### Tuning the mean nearest-neighbour distance of NbSiAs (P4/nmm) by biaxial strain in the (001) plane

Calculations with PBE in GPAW were used to determine the biaxial strain in the (001) plane for which NbSiAs (P4/nmm) reaches a mean nearest-neighbour distance of 2.6353 Å, within 0.0030 Å. The available runs are restricted to -2, -1, 0, +1 and +2 %, and intermediate settings were not computed.

At -2 %, the starting point, the result is 2.5884 Å. It is known that stretching a crystal usually moves its atoms apart. As the value so far is too low, the search turned to 0 %, where the result was 2.6196 Å. A straight line through the last two runs reaches the target at about +1.0 %. The nearest available setting is +1 %, which gives 2.6356 Å. With this the target of 2.6353 Å is met within the tolerance, and the search is complete.